Using r2SCAN in VASP 6.6.1, we look for the biaxial strain in the (001) plane at which LiInCd2Se4 (I-42m) has a mean nearest-neighbour distance of 2.5868 Å, give or take 0.0030 Å. Calculations are available only at the following settings: -3, -1.5, 0, +1.5 and +3 %.

A first run at +1.5 % yields 2.6031 Å. The current value is too high. Since stretching a crystal usually moves its atoms apart, the next setting has to lie on the side that corrects this, which is 0 %. It gives 2.5882 Å. This meets the target within the tolerance, and the search is complete after two runs.